For LiMg (CsCl type), the pressure giving a volume per atom of 19.2 Å³, within 0.2 Å³, is located through PBE calculations in ABINIT. The available settings are limited to 0, 1.5, 3 and 6 GPa. No other values can be run.

The search begins at 0 GPa, with a result of 20.2 Å³. Pressure lowers the volume per atom. As the value is too high, 3 GPa is the next setting to try. It gives 18.4 Å³. The last two runs, joined by a straight line, meet the target at roughly 1.7 GPa. The next run is at 1.5 GPa: 19.2 Å³. That meets the target within the tolerance. The search stops here after three runs.

The following table summarizes each run in the sequence in which it was carried out.

```
pressure (GPa)  volume per atom (Å³)
0                               20.2
3                               18.4
1.5                             19.2
```